### Target lattice parameter a of AlGa6SbAs6 (Cm) and the corresponding pressure

This memo sets out a search for the pressure giving AlGa6SbAs6 (Cm) a lattice parameter a of 13.25 Å within 0.01 Å, using PBEsol calculations in GPAW. Calculations can only be run at the following settings: 0, 1, 2 and 4 GPa.

The first run, at 1 GPa, gives 13.42 Å. It is known that pressure usually shortens the lattice parameters. As the present value is too high, the next run uses 4 GPa, which returns 13.25 Å. That is close enough to the target, and the search stops at this point.